**NiPdO2 (R-3m): reaching a target quasiparticle mass enhancement by varying the biaxial strain in the (0001) plane**

We want to find the biaxial strain in the (0001) plane at which the quasiparticle mass enhancement of NiPdO2 (R-3m) reaches 2.936, within 0.007. To answer this, we run PBEsol+DMFT calculations in w2dynamics. We take the crystal structures as relaxed earlier with r2SCAN. DMFT describes the paramagnet at 600 K. Calculations can be run only at the settings -1, -0.5, 0 and +0.5 %.

We start with 0 % and obtain 3.068. This is too high, and a single run does not tell us which way to go, so we make a second run at -0.5 %. It gives 2.966.

Since the last step went the right way without going far enough, we take -1 %, further along. It yields 2.939. The value at -1 %, 2.939, lies within the tolerance, and we stop here after three runs.

To close, the runs are set out below in the sequence in which they were done.

| strain (%) | mass enhancement |
|---|---|
| 0 | 3.068 |
| -0.5 | 2.966 |
| -1 | 2.939 |